Search among crystals that contain bismuth for a given minimum direct gap

Among 13 crystals that contain bismuth, a crystal with a minimum direct gap of 3.087 eV, within 0.080 eV, was sought. Candidates were calculated one after another with HSE06 in VASP. The crystal structures had been relaxed beforehand with r2SCAN.

For all candidates, the mean atomic mass had been known in advance:

<table>
<tr><th>candidate</th><th>structure</th><th>mean atomic mass (u)</th></tr>
<tr><td>Ba2ScBiO6</td><td>P4/mmm</td><td>62.46</td></tr>
<tr><td>RbMnBi</td><td>P4/nmm</td><td>116.46</td></tr>
<tr><td>K2BiSbO4</td><td>C2</td><td>59.12</td></tr>
<tr><td>Li2ScBiS4</td><td>C2/m</td><td>49.51</td></tr>
<tr><td>CuBiO2</td><td>Immm</td><td>76.13</td></tr>
<tr><td>CsMnBi</td><td>P4/nmm</td><td>132.28</td></tr>
<tr><td>MgBi2O6</td><td>P4_2/mnm</td><td>59.81</td></tr>
<tr><td>Ti3Bi4O12</td><td>I4/mmm</td><td>61.66</td></tr>
<tr><td>NaBiO3</td><td>R-3</td><td>55.99</td></tr>
<tr><td>Bi2O3</td><td>P-42_1c</td><td>93.19</td></tr>
<tr><td>Bi2TeO6</td><td>Cmce</td><td>71.28</td></tr>
<tr><td>TaNb2BiO10</td><td>Amm2</td><td>52.55</td></tr>
<tr><td>Bi2TeO2</td><td>I4/mmm</td><td>115.51</td></tr>
</table>

The choice of candidates followed earlier results for crystals that contain bismuth, in which a higher mean atomic mass mostly came with a smaller minimum direct gap.

The search started with Bi2TeO2, for which the result was 1.722 eV. Since the value was below the target, the search moved to a lower mean atomic mass with CuBiO2, at 76.13 u, which gave 1.709 eV. Contrary to the rule of thumb, CuBiO2 gave a result further from the target. The mean atomic mass evidently did not decide everything, and the search continued. Since the value was below the target, the search moved to a lower mean atomic mass with TaNb2BiO10, at 52.55 u, which gave 3.033 eV. This crystal met the tolerance, and the search stopped after three runs.